This part of the report searches for the strain along [010] under uniaxial stress that gives GaIn3Sb3As (Pmm2) a band gap of 0.30 eV, within 0.01 eV, based on calculations with HSEsol in VASP 6.6.1. All calculations were done on structures that had previously been relaxed with PBEsol. Only the settings -0.8, 0, +0.8 and +1.6 % were available for the runs.

A first run was made at +1.6 % and gave 0.16 eV. A value below the target was obtained in the first run, which used a setting at one end of the range. The search is therefore continued on the one remaining side, with 0 %. The result is 0.25 eV. Drawing a straight line through the last two results, the target would be reached at about -0.89 %. The closest setting available is -0.8 %, and it gives 0.29 eV. Since this result lies within the tolerance, the search was complete after three runs.

To give a complete picture, the runs are set out below in the same order in which they were made.

| strain (%) | band gap (eV) |
|---|---|
| 1.6 | 0.16 |
| 0 | 0.25 |
| -0.8 | 0.29 |